Among 16 crystals of space group Amm2 that contain sulfur, a crystal with a density of 6.1 g/cm³ ± 0.1 g/cm³ is sought. Candidates are calculated one by one with r2SCAN in the unnamed plane-wave code.

The mean atomic mass of each candidate is already known:

\begin{tabular}{lr}
\hline
candidate & mean atomic mass (u) \\
\hline
Zn3CdSeS3 & 60.46 \\
CdHg3SeS3 & 111.17 \\
AlWSeS3 & 64.33 \\
Zn4TeSe2S & 72.39 \\
Ag5PS4I2 & 79.36 \\
Zn4SeS3 & 54.58 \\
ZnCd3SeS3 & 72.22 \\
Sr2Ni2S5O & 46.89 \\
AgGaS2 & 60.43 \\
BaSrZn2S2O2 & 56.48 \\
LiGaS2 & 35.20 \\
CaTi2PbSO5 & 45.51 \\
Nb6PbS16 & 55.55 \\
Ag5PS4Cl2 & 64.12 \\
AlWSe3S & 79.97 \\
Zn2Cd2SeS3 & 66.34 \\
\hline
\end{tabular}

Trend for crystals of space group Amm2 that contain sulfur from earlier results: higher mean atomic mass, mostly higher density. The search follows this trend. The search begins with Nb6PbS16, for which the calculated density is 4.0 g/cm³. Below target, so the next choice is CdHg3SeS3, with a higher mean atomic mass of 111.17 u. It yields 6.9 g/cm³. The value is above the target. The next candidate, AlWSe3S, has a lower mean atomic mass (79.97 u) and gives 6.1 g/cm³. This crystal satisfies the tolerance for the target value 6.1 g/cm³, which ends the search after three runs.